The question here is which of 8 films that contain tellurium has an electron affinity of 4.220 eV, within 0.050 eV. We calculate the electron affinity for one candidate at a time, using r2SCAN in VASP 6.6.1. The crystal structures had been relaxed with PBEsol before these calculations.

The candidates and their band gap, as known from earlier calculations, are these:

```
candidate,crystal structure,film,band gap (eV)
Zr3Sn3Te2S10(110),–,"8 Å, Te at the surface",0.498
PbTe(001),rock salt,12.9 Å,1.332
MgTe(11-20),wurtzite,16.0 Å,3.284
GeTe(11-20),R3m,8.3 Å,0.683
MnTe(11-20),wurtzite,6.6 Å,0.702
Pb3Te2S(100),I4/mmm,4.5 Å,1.358
MgZn2Cd2Te5(010),Imm2,6.7 Å,1.815
RhAsTe(001),–,"12 Å, As at the surface",0.233
```

In films that contain tellurium, as earlier results show, the electron affinity mostly decreases as the band gap becomes larger. This served as our guide in the search.

1. The search begins with MgTe(11-20). Its electron affinity is 2.905 eV.
2. The last result falls short, so we go to MgZn2Cd2Te5(010), where the band gap is smaller (1.815 eV). The calculation gives 3.549 eV.
3. A straight-line estimate through the latest two results gives a band gap of about 0.284 eV. Of the candidates not yet calculated, RhAsTe(001) lies nearest, at 0.233 eV, and yields 4.674 eV.
4. A linear estimate from the last two results gives a band gap of about 0.871 eV. The closest remaining candidate is MnTe(11-20), at 0.702 eV. It gives 4.191 eV.

This is the crystal we were looking for, so the search ends here.